## Screening crystals of two elements by density

Which of 14 crystals of two elements has a density of 9.85 g/cm³, within 0.60 g/cm³? I calculate the density with PBE in Quantum ESPRESSO 7.5, one candidate at a time.

The table gives the known mean atomic mass of each candidate.

| candidate | structure | mean atomic mass (u) |
|---|---|---|
| SrC2 | I4/mmm | 37.2 |
| ReW3 | Pm-3n | 184.4 |
| LiAg | I4_1/amd | 57.4 |
| AlCu | CsCl type | 45.3 |
| GaPt | P2_13 | 132.4 |
| Nb3Al | Pm-3n | 76.4 |
| AsP4 | I4/mmm | 39.8 |
| MnSi2 | I4/mcm | 37.0 |
| NbW | Amm2 | 138.4 |
| FeCo3 | P-3m1 | 58.2 |
| WAs2 | I4/mmm | 111.2 |
| LiZn | CsCl type | 36.2 |
| AlPd | CsCl type | 66.7 |
| TaW | CsCl type | 182.4 |

My choice was guided by earlier results for crystals of two elements. In these, a higher mean atomic mass mostly comes with a higher density. For AsP4, the first candidate, I get 3.69 g/cm³. Too low, so next comes WAs2 with a higher mean atomic mass of 111.2 u, giving 9.76 g/cm³. This crystal meets the target of 9.85 g/cm³, which ends the search.